### Finding the biaxial strain in its plane that gives TaMoS4 (single layer) a chosen work function

At which biaxial strain in its plane does the work function of TaMoS4 (single layer) come to 6.10 eV, within 0.01 eV? Calculations with PBEsol in SIESTA answer this. Runs are available only at the following settings: 0, +1.5, +3 and +4.5 %.

The search starts at +1.5 %, which gives 6.02 eV.

Too low so far. To find out which way to move, a second run is done at +3 %, with a result of 6.06 eV.

A linear estimate from the last two runs points to about +4.5 %. The run is made at +4.5 %, the nearest available setting, and yields 6.10 eV.

This result is close enough to the target of 6.10 eV, and the search stops after three runs.